Which pressure gives Ta2NbCo9 (P-3m1) the wanted lattice parameter c

For Ta2NbCo9 (P-3m1), the pressure that gives a lattice parameter c of 6.1999 Å, within 0.0040 Å, is sought here with r2SCAN in VASP. Calculations can be carried out only at the following settings: 0, 2.5, 5, 7.5 and 10 GPa.

The first run, at 0 GPa, gives 6.2388 Å. Physically, pressure usually shortens the lattice parameters. The value so far being too high, the next run uses 2.5 GPa and produces 6.2196 Å. A straight line through the last two runs reaches the target at about 5.1 GPa. The nearest available setting is 5 GPa, which gives 6.2012 Å. The search is complete, since this value is within the tolerance.